# Finding the biaxial strain in the (111) plane that gives MgTe2 (Pa-3) a chosen in-plane stress

For MgTe2 (Pa-3), the in-plane stress should reach 0.8 GPa, within 0.1 GPa. The task is to find the biaxial strain in the (111) plane at which this happens. Each run is a PET-OMat-S+D3(BJ) calculation in UPET 0.3.1. We were limited to runs at -1.5, -0.75, +0.75 and +1.5 %.

The search begins at +0.75 %. Here the result is 0.6 GPa. So far the result is too low. Since more stretching needs more tensile stress, the next setting should be +1.5 %. The run with +1.5 % gives 1.2 GPa. Between +0.75 % and +1.5 % there is no further setting. The target of 0.8 GPa lies between their two results. Still, both are outside the tolerance. Of the two, +0.75 % comes closest with 0.6 GPa. A linear estimate gives about +1.00 % for the target.